Calculations with GFN1-xTB in tblite 0.8.0 are used to find the pressure at which W (bcc) has a mean nearest-neighbour distance of 2.8106 Å, within 0.0030 Å. Only the settings 0, 5, 10 and 20 GPa are supported for runs.

The initial run is made at 10 GPa and gives 2.7807 Å. The result is too low, and because pressure usually brings the atoms closer together, the search moves to 5 GPa. This run gives 2.7948 Å. The last two runs define a straight line that meets the target at about -0.6 GPa. The nearest possible setting, 0 GPa, yields 2.8105 Å. The target of 2.8106 Å is met within the tolerance after three runs.

The following table records every run in the sequence in which it was carried out.

| pressure (GPa) | mean nearest-neighbour distance (Å) |
|---|---|
| 10 | 2.7807 |
| 5 | 2.7948 |
| 0 | 2.8105 |